Using GPAW 26.7.0 with LDA, the formation energy is calculated for one candidate at a time, to find which of 11 crystals that contain beryllium has a value of -0.4383 eV/atom, within 0.0700 eV/atom.

The following table shows the volume per atom of the candidates, which is known from earlier calculations.

<table>
<tr><th>candidate</th><th>structure</th><th>volume per atom (Å³)</th></tr>
<tr><td>BeGeP2</td><td>R3m</td><td>16.95</td></tr>
<tr><td>Hf2Be2AlSb</td><td>P-6m2</td><td>15.64</td></tr>
<tr><td>BeSnAs2</td><td>R3m</td><td>21.48</td></tr>
<tr><td>BeCdO2</td><td>Pmn2_1</td><td>9.98</td></tr>
<tr><td>CaBe2P2</td><td>P-3m1</td><td>15.25</td></tr>
<tr><td>Be4Te3Se</td><td>P-4m2</td><td>20.13</td></tr>
<tr><td>BeO</td><td>P4_2/mnm</td><td>7.04</td></tr>
<tr><td>ZnBeS2</td><td>P3m1</td><td>16.17</td></tr>
<tr><td>ZnBeS2</td><td>P-4m2</td><td>16.09</td></tr>
<tr><td>ZnBeCdTe3</td><td>P3m1</td><td>26.81</td></tr>
<tr><td>MgBeSi2As4</td><td>I-4</td><td>20.56</td></tr>
</table>

Among crystals that contain beryllium, a larger volume per atom has mostly been found together with a higher formation energy in earlier results, so this helped decide which candidate to try next.

For the first candidate, BeSnAs2, the calculated formation energy is -0.0953 eV/atom. Since the result is above the target, a crystal with a smaller volume per atom is chosen next. This is Be4Te3Se, whose volume per atom is 20.13 Å³, and it gives -0.4567 eV/atom. The result is within the tolerance, which means this crystal is the answer, found after two runs.